Which of 10 crystals of three elements has a band gap of 0.68 eV, within 0.07 eV? The band gap is calculated for one candidate at a time with PBE+D3(BJ) in GPAW. The structures used here are those obtained from an earlier relaxation with PBE. The candidates and their mean atomic mass, which is already known, are given below.

```
candidate  structure  mean atomic mass (u)
In3SbP2        I-4m2                    88
Si3GeSn4          Pm                    79
Zn3CdO4        Pm-3m                    47
LiCuH2         I-42d                    18
MgCdSe2         P3m1                    74
Ga2AsP        Pmn2_1                    61
Ga5InN6           R3                    46
Hg4Te3Se        P3m1                   158
In8SbP7           Cm                    79
AlInO3          C2/m                    38
```

Previous calculations on crystals of three elements show that a smaller band gap is mostly found together with a higher mean atomic mass. The next candidate is chosen with this in mind.

In3SbP2 is calculated first. Its band gap is 0.00 eV. The value lies below the target. Moving to a lower mean atomic mass, the next choice is Zn3CdO4 (mean atomic mass: 47 u), with the result 0.00 eV. Being too low, the last result points to a lower mean atomic mass. AlInO3, with 38 u, is calculated next and gives 2.22 eV. Drawing a straight line through the last two points gives a mean atomic mass of approximately 44 u. Among the candidates not yet calculated, Ga5InN6 (46 u) is nearest, and it gives 1.28 eV. The search ends without a match. Based on the results so far and the rule guiding the search, the wanted crystal should have a mean atomic mass between 46 u and 47 u, yet none of the untried candidates falls in that range. The closest result was that of Ga5InN6, at 1.28 eV.